Task: find the pressure at which the mean nearest-neighbour distance of ZnSe (zinc blende) reaches 2.419 Å, within 0.001 Å. Calculations use PBEsol+SOC in VASP 6.6.1. Results can be obtained only for 0, 0.5, 1 and 2 GPa.

The first run is at 0 GPa. It gives 2.442 Å. The value so far is too high. Since pressure usually brings the atoms closer together, the next setting is 1 GPa. It gives 2.430 Å. A straight line through the last two runs reaches the target at about 1.92 GPa. The nearest available setting is 2 GPa. It gives 2.419 Å. The target was 2.419 Å. This result is within the tolerance, so the search stops.